Calculations with PBEsol in GPAW 26.7.0 were used to find the pressure at which Y2ScAlO6 (P-6m2) has a lattice parameter a of 3.469 Å, within 0.002 Å. The calculations are limited to 0, 1.5, 3 and 6 GPa.

A first calculation at 0 GPa yielded 3.506 Å.

So far the result is too high. It is known that pressure usually shortens the lattice parameters. The search therefore moves to 1.5 GPa. There the value is 3.496 Å.

Drawing a straight line through the last two results gives about 5.6 GPa for the target. The closest setting available, 6 GPa, gave 3.469 Å.

This lies within the tolerance of the target value. No further runs are needed.